Finding the strain along [001] under uniaxial stress that gives GaIn (Aem2) the wanted volume per atom

At which strain along [001] under uniaxial stress does the volume per atom of GaIn (Aem2) reach 25.196 Å³, within 0.020 Å³? I ran PBE calculations in VASP to find out. The runs are limited to the following settings: -1.2, 0, +1.2 and +2.4 %.

The first calculation, at 0 %, gives 25.310 Å³. Stretching a crystal usually gives it more volume. Given that the value is too high, -1.2 % is the sensible next setting, and it gives 25.188 Å³. Good enough. The search ends here, after two runs in total.